### Searching over pressure for a target linear thermal expansion coefficient at 300 K in NiAs (NiAs type)

Our question: at what pressure does the linear thermal expansion coefficient at 300 K of NiAs (NiAs type) reach 11.27 ×10⁻⁶/K, within 0.10 ×10⁻⁶/K? We answer it with PBEsol calculations in VASP 6.6.1. We can only run the calculation at a fixed set of settings. These are 0, 2, 4 and 8 GPa.

The first run is at 0 GPa. It gives 12.12 ×10⁻⁶/K.

We started at the extreme setting. The value was too high. So we can only move in one direction, and 4 GPa comes next. It gives 10.59 ×10⁻⁶/K.

Fit a straight line to the last two points. The target falls at roughly 2.2 GPa. So we run at 2 GPa, the nearest setting. We get 11.26 ×10⁻⁶/K.

This is close enough to the target of 11.27 ×10⁻⁶/K. We stop here.